Calculations with PBEsol in Quantum ESPRESSO determine at which biaxial strain in the (10-10) plane the mean nearest-neighbour distance of TiSi3O8 (P3m1) reaches 1.637 Å within 0.001 Å. Calculations are available only at 0, +1.5, +3 and +4.5 %.

We start at 0 %, which gives 1.629 Å. The value so far is too low. Since stretching a crystal usually moves its atoms apart, the next setting is +3 %, which gives 1.642 Å. From a straight line through the last two results, the target lies at about +1.8 %. We run at +1.5 %, the nearest setting available, and obtain 1.637 Å. This lies within tolerance, so the search stops after three runs.